## Selection by density among crystals that contain hafnium

The density of 11 crystals that contain hafnium is computed candidate by candidate at the HSE06 level in the unnamed code until a value of 8.83 g/cm³ within 0.30 g/cm³ is obtained. The following table gives the mean atomic mass of each candidate, which is known in advance.

| candidate | mean atomic mass (u) |
|---|---|
| HfMnIrGe (F-43m) | 124.6 |
| HfTa2NbN4 (Pmm2) | 86.2 |
| HfGeO4 (I4_1/a) | 52.5 |
| HfPbO3 (R3m) | 86.7 |
| HfW2N (Cmmm) | 140.0 |
| BaHf2PbO6 (Imm2) | 79.8 |
| Hf5TiTe6 (P-62m) | 142.2 |
| Zr3HfCN3 (Pm-3m) | 63.3 |
| ZrHfTiAlN (Amm2) | 71.7 |
| MgHfN2 (P3m1) | 57.7 |
| HfTi2WSi4 (Pm) | 71.3 |

For crystals that contain hafnium, it is known from earlier results that the density is mostly higher where the mean atomic mass is higher. This relation is applied when candidates are chosen.

For HfTa2NbN4, chosen as the starting candidate, the density is found to be 13.06 g/cm³.

A lower mean atomic mass is sought next because the value is too high, and MgHfN2, with a mean atomic mass of 57.7 u, gives 7.72 g/cm³.

A straight line through the last two results places the target at a mean atomic mass of about 63.6 u. Of the remaining candidates, Zr3HfCN3 (63.3 u) lies closest and gives 8.73 g/cm³.

With this value, the target of 8.83 g/cm³ is reached, and this crystal was taken as the answer after three runs.